Problem: among 11 films that contain strontium, find one with a minimum direct gap within 0.1 eV of 1.4 eV. Method: PBEsol, in the unnamed code, calculating one candidate after another.

We start from known values. The mean nearest-neighbour distance of each candidate has been calculated before, and the table shows the results.

```
candidate	crystal structure	film	mean nearest-neighbour distance (Å)
SrS3(100)	Aea2	6.7 Å	2.2867
SrHfO3(100)	Pnma	5.8 Å	2.0697
SrAlGaS4(101)	P4/nbm	9.2 Å	2.3111
SrN6(010)	Fddd	14.4 Å	1.3818
SrCaO4(100)	I422	7.3 Å	1.8113
SrTa2O6(11-20)	P-31m	5.3 Å	1.9393
Ba2SrS3(001)	Immm	13.2 Å	3.0010
SrZn2Sb2(11-20)	P-3m1	6.7 Å	2.7645
SrSnS3(010)	Pnma	5.8 Å	2.5232
SrTaNO2(010)	Pmc2_1	5.7 Å	2.0032
SrF2(110)	fluorite	8.2 Å	2.4140
```

Among films that contain strontium, a larger mean nearest-neighbour distance mostly goes with a smaller minimum direct gap, according to earlier results. This helps us choose the next candidate. Our first choice is SrAlGaS4(101), which gives 2.4 eV. This is too high, so we turn to a crystal with a larger mean nearest-neighbour distance: SrSnS3(010), with 2.5232 Å. It gives 1.6 eV. Too high. We therefore choose SrZn2Sb2(11-20), whose mean nearest-neighbour distance is larger (2.7645 Å), and find 0.6 eV. After three runs, the search ends without finding the crystal. The rule we followed and the values already computed point to a mean nearest-neighbour distance somewhere between 2.5232 Å and 2.7645 Å. None of the remaining candidates lies in that window. Of all the results, that of SrSnS3(010) came closest, at 1.6 eV.